### Which of the sheets that contain sulfur meets a target ionisation energy

To find an ionisation energy of 6.441 eV, within 0.020 eV, among 8 sheets that contain sulfur, we evaluate the candidates one at a time with vdW-DF-cx in SIESTA.

For each candidate, earlier calculations already provide the mean nearest-neighbour distance. The following table summarises these values.

| candidate | form | mean nearest-neighbour distance (Å) |
|---|---|---|
| Sc2Ge2S5 | single layer | 2.599 |
| HfTiS4 | single layer | 2.458 |
| MoS2 | single layer | 2.411 |
| WMoS4 | single layer | 2.412 |
| ZrSn2S6 | single layer | 2.585 |
| HfSnS4 | 2 layers | 2.563 |
| ZrHf2S6 | single layer | 2.543 |
| HfS2 | single layer | 2.542 |

Earlier results for sheets that contain sulfur show that those with a larger mean nearest-neighbour distance mostly have a higher ionisation energy, and this guides the choice of the next candidate.

A calculation for MoS2, the first candidate, yields 5.950 eV. That is too low, so the next candidate has a larger mean nearest-neighbour distance: ZrHf2S6, at 2.543 Å. It gives 6.410 eV. The value lies below the target, and HfSnS4, with a larger mean nearest-neighbour distance of 2.563 Å, comes next. The calculation yields 6.447 eV. This matches the target of 6.441 eV, and the search stops after three runs.